# Finding the biaxial strain in the (10-10) plane at which ScInS2 (P6_3/mmc) reaches a given strain normal to the plane

Exercise: at which biaxial strain in the (10-10) plane does the strain normal to the plane of ScInS2 (P6_3/mmc) reach 0.65 %, within 0.06 %? We answer this with r2SCAN calculations in the unnamed code. Consider only -1, -0.5, +0.5 and +1 %, since runs at any other setting are not possible here.

A first calculation at -0.5 % gives 0.30 %. The value so far is too low. Since a crystal that is stretched in a plane usually gets thinner across it, the next setting is -1 %. It gives 0.61 %. The tolerance is satisfied, and the search is complete.